The biaxial strain in the (010) plane at which the strain normal to the plane of BaSrZr2O6 (Amm2) reaches −1.899 %, within 0.200 %, is determined from calculations with PBE in VASP 6.6.1. Runs can be carried out at -3, -1.5, +1.5 and +3 % and at no other settings.

The search is started at +1.5 %, which yields −0.984 %. The last value was found to be too high. This points to the side of +3 %, because a crystal that is stretched in a plane usually gets thinner across it, and a value of −1.923 % was obtained with that setting. Since the deviation from −1.899 % is within the tolerance, this setting was accepted and the search was terminated after two runs.